# The lattice parameter a of Ge2N2O (Cmc2_1) as a function of share of Ge replaced by Si

We look for the share of Ge replaced by Si at which the lattice parameter a of Ge2N2O (Cmc2_1) reaches 9.238 Å, within 0.020 Å, using PBEsol in VASP. Any run has to use one of 0, 25, 50, 75 and 100 %.

The first run, at 100 %, gives 8.931 Å. Since the opening run used a limiting setting and its value was too low, only one side is left to try. Running 50 % next gives 9.148 Å.

Linearly, the last two runs point to about 29 %. Running at 25 %, the nearest available, yields 9.246 Å. That is close enough to the target of 9.238 Å, and the search stops here.